To find a crystal with a bulk modulus of 43 GPa within 1 GPa among 10 crystals that contain tellurium, candidates are calculated one after another with MACE-MPA-0 in MACE. The table below lists the volume per atom of every candidate, taken from earlier calculations.

| candidate | volume per atom (Å³) |
|---|---|
| Sn2Pb2Te2SeS (Pm) | 31.278 |
| NbTe4 (P4/mcc) | 29.457 |
| LiAlTe2 (R3m) | 30.149 |
| ZrTeO (P2_13) | 17.827 |
| Mg4ZnHg3Te6Se2 (Cm) | 33.172 |
| Al2CuAgTe4 (I-42m) | 29.879 |
| Sn4TeSeS2 (C2/m) | 27.629 |
| Cd6TeSe5 (Cm) | 31.313 |
| Y2Te2O (P-6m2) | 27.803 |
| Mn2TeS (P-6m2) | 20.109 |

Among crystals that contain tellurium, a larger volume per atom mostly goes with a lower bulk modulus, according to earlier results. The search uses this trend to pick the next candidate. The search opens with Sn4TeSeS2, at 47 GPa. The next candidate, NbTe4, has a larger volume per atom of 29.457 Å³, chosen because the last result was too high. Its result is 43 GPa. This is the crystal that matches 43 GPa, found after two runs.